Searching crystals of space group P4/mbm that contain boron for a chosen volume per atom

Among 13 crystals of space group P4/mbm that contain boron, we look for a volume per atom of 10.7 Å³, within 0.1 Å³. Calculations with PET-OMat-S in UPET handle one candidate at a time. The following table lists the known mean atomic mass of each candidate:

```
candidate	mean atomic mass (u)
Hf3B2	111.42
LaB2C2	36.91
MnFeB	40.53
V3B2	34.89
Ta3B2	112.89
Nb3B2	60.07
Ta2NbB2	95.29
GdB2C2	40.58
Ti2CrB2	33.87
Zr2CrB2	51.21
YB2C2	26.91
Mg2NiIr5B2	109.00
TaNb2B2	77.68
```

In earlier results for crystals of space group P4/mbm that contain boron, those with a higher mean atomic mass mostly had a larger volume per atom. This rule shapes which candidate comes next.

First up is Ta2NbB2, with a result of 12.8 Å³.

This is above the target. A candidate with a lower mean atomic mass should help, and Zr2CrB2 has one, at 51.21 u. Its result is 13.1 Å³.

With Zr2CrB2, the value went the wrong way. The mean atomic mass clearly does not tell the whole story. We continue. Since the result is too high, a candidate with a lower mean atomic mass was selected, namely YB2C2 (26.91 u), which gives 10.2 Å³.

A linear estimate from the last two results points to a mean atomic mass near 31.10 u. The closest remaining candidate is Ti2CrB2, with 33.87 u. Its result is 10.7 Å³.

It lies within the tolerance, so this is the crystal that was sought. The search took four runs.